# Finding the thickness of a film with (0001) faces that gives SiO2 (P3_221) a target minimum direct gap

At which thickness of a film with (0001) faces does the minimum direct gap of SiO2 (P3_221) reach 3.846 eV, within 0.010 eV? We answer this with PBE+D3(BJ) calculations in GPAW 26.7.0. The structures used here had already been relaxed with another method, PBEsol. We can only run the calculation at the following settings: 5.4, 9.1, 12.7 and 16.3 Å.

We start at 12.7 Å and obtain 4.055 eV. That is too high, and from a single run we cannot tell which way to go. A second run at 5.4 Å gives 3.848 eV. This matches the target of 3.846 eV within the tolerance, so the search stops after two runs.